The question here was which of the 10 crystals of space group P6_3/mmc reaches a maximum zone-centre phonon frequency without LO shift of 190.52 cm⁻¹ to within 40.00 cm⁻¹. I used MACE-MPA-0 in MACE 0.3.16 and calculated the candidates one after the other.

For every candidate the mean atomic mass was known beforehand, as shown in the table.

```
candidate	mean atomic mass (u)
LiGaC	30
GaInS3	56
VHI	60
RbBiTe2	137
NbC	52
BaPdS3	68
Zn4Ga2O7	39
WMoN2	77
LiCuH2	18
Na2CdSn	69
```

Earlier results for crystals of space group P6_3/mmc show that those with a higher mean atomic mass mostly have a lower maximum zone-centre phonon frequency without LO shift. I used this to guide my choice.

My first calculation was for LiGaC, with a result of 600.75 cm⁻¹. Because the result was too high, I looked for a higher mean atomic mass and chose GaInS3 at 56 u. I got 330.95 cm⁻¹. I drew a straight line through my last two results, which reaches the target at a mean atomic mass of roughly 70 u. I therefore chose Na2CdSn, whose mean atomic mass is 69 u, and got 165.77 cm⁻¹. I took this crystal as the answer, having made three runs.